Among 15 films with (010) faces, we seek one whose ionisation energy is 6.94 eV within 0.10 eV, calculating candidates one by one with AM05 in SIESTA. The crystal structures had previously been relaxed with PBEsol. The band gap of every candidate is already known from previous calculations. The values are as follows.

| candidate | crystal structure | film | band gap (eV) |
|---|---|---|---|
| CdHg2Te3(010) | Imm2 | 20.7 Å | 0.57 |
| YTaO4(010) | P2/c | 5.4 Å | 4.63 |
| ZrO2(010) | Pnma | 3.4 Å | 4.25 |
| SnPb2TeSe2(010) | Imm2 | 12.4 Å | 0.76 |
| BaAg2SnSe4(010) | I222 | 7.4 Å | 1.47 |
| TaNbO5(010) | Cm | 5.8 Å | 2.29 |
| SrCaCd4Sb4(010) | C2/m | 4.7 Å | 1.48 |
| AlGaIn3P5(010) | Cm | 4.0 Å | 1.94 |
| HfSnS4(010) | Pc | 12.6 Å | 0.65 |
| SiSn(010) | Cm | 4.2 Å, H-capped | 1.89 |
| Ba2TaBiO6(010) | C2/m | 9.0 Å | 0.97 |
| TaAlO4(010) | Pbcn | 11.3 Å | 3.23 |
| MgSnO2(010) | P2_1/m | 5.3 Å | 1.45 |
| SiGe(010) | C2/c | 11.8 Å, H-capped | 0.99 |
| VTlO3(010) | Pbcm | 21.9 Å | 2.66 |

Among films with (010) faces, a larger band gap has generally gone together with a higher ionisation energy in earlier results. The search makes use of this.

1. For VTlO3(010), the first crystal calculated, the ionisation energy is 6.71 eV.
2. Being too low, the result points towards a larger band gap. The choice falls on TaAlO4(010) (3.23 eV), which gives 6.90 eV.

This is the crystal that was looked for, and no further candidates need be examined.